Matching a target shear modulus within crystals of three elements

The aim was to identify which of 12 crystals of three elements had a shear modulus of 102 GPa within 4 GPa. Candidates were calculated one after the other with PET-OMat-S in UPET 0.3.1.

Earlier calculations had provided the mean nearest-neighbour distance for every candidate, as summarised in the following table.

| candidate | structure | mean nearest-neighbour distance (Å) |
|---|---|---|
| KNa2Cl3 | Immm | 2.867 |
| NbNiCu2 | F-43m | 2.579 |
| Pb4Se3S5 | Cm | 2.750 |
| Nb3AsP2 | Imm2 | 2.568 |
| Cr3Mo3Sn2 | R32 | 2.546 |
| V5W2N7 | P-6m2 | 2.098 |
| WGeC2 | P3m1 | 2.014 |
| Al3Ni2Cu3 | C2/m | 2.415 |
| Ga5BiSb4 | Cm | 2.698 |
| Ti2CuPt | P4/mmm | 2.692 |
| CoNiMo2 | Pmmm | 2.615 |
| SiSn2Pb | R3m | 2.716 |

Earlier results for crystals of three elements showed that those with a larger mean nearest-neighbour distance mostly had a lower shear modulus. This trend guided the choice of candidates. The first candidate was V5W2N7, with a calculated shear modulus of 223 GPa. To lower the result, we selected CoNiMo2, whose mean nearest-neighbour distance of 2.615 Å was larger, and obtained 103 GPa. This crystal was therefore identified as the one sought, and the search ended after two runs.